The aim is to find the strain along [100] under uniaxial stress that brings the minimum direct gap of AlInAsP (Pmm2) to 0.887 eV within 0.007 eV. We calculate this with PBE in VASP. We compute this quantity only at -2, -1, 0, +1 and +2 %.

At -1 %, the calculation yields 0.849 eV. This lies below the target, and one point cannot show how the value changes, so a second run follows at -2 %. It gives 0.802 eV. A linear estimate from the last two runs puts the target near -0.2 %, so we run at 0 %, the closest available setting, and obtain 0.886 eV. The result meets the tolerance, and no further runs are needed.